Calculations with rev-vdW-DF2 in Quantum ESPRESSO serve to find the number of layers at which the ionisation energy of WSe2 (P6_3/mmc) equals 5.23 eV within 0.01 eV. No settings other than 1, 2, 3 and 5 layers were accessible to the calculations.

A first calculation at 1 layer gives 5.31 eV.

The value from the first run, made at an extreme setting, exceeds the target. With the search thus confined to one side, 3 layers follows and gives 5.14 eV.

The results at 1 layer and 3 layers bracket the target. A run at 2 layers, between the two, gives 5.23 eV.

The search thus ends after three runs, the target of 5.23 eV being met within the tolerance.